### Which of the crystals of space group Pn-3m has the volume per atom I want?

Using r2SCAN in GPAW, I searched 15 crystals of space group Pn-3m for a volume per atom of 30.506 Å³, within 0.800 Å³, one calculation at a time.

The table gives the mean atomic mass of each candidate, which I knew beforehand:

```
candidate  mean atomic mass (u)
In2O                         82
Hg2S                        144
In2S                         87
Ag2S                         83
Ag2Se                        98
Au2Se                       158
Li2Se                        31
Hg3Sb2                      169
Zn3As2                       69
Zn3Sb2                       88
Cd3Sb2                      116
Cu2S                         53
Ag2O                         77
Cu2O3                        35
Cu2Se                        69
```

Earlier results for crystals of space group Pn-3m show that those with a higher mean atomic mass mostly have a larger volume per atom, and I used this to guide my choice.

The search opens with Cu2S, whose volume per atom turns out to be 19.725 Å³. The value is too low, so the next candidate has a higher mean atomic mass: Ag2Se, at 98 u, giving 30.099 Å³. With this, the search is over: this crystal is the one I was after.